Here the strain along [0001] under uniaxial stress is varied until the calculated electronic permittivity of MgGeN2 (R-3m) lies within 0.006 of 6.367. All runs use PBE in VASP 6.6.1. No runs can be made between the listed settings, which are -1.6, -0.8, 0, +0.8 and +1.6 %.

The search begins at 0 %, where the calculation gives 6.380.

The value lies above the target. Since one run alone does not reveal the direction, a second run is made at +1.6 %, which gives 6.453.

The previous step went in the wrong direction, so the workflow turns to -0.8 %, on the opposite side, where it obtains 6.351.

The settings -0.8 % and 0 % are neighbours among those available, and the target of 6.367 lies between their results, yet neither result falls within the tolerance. The closest is 0 %, with 6.380. A straight line between the two results reaches the target at about -0.36 %.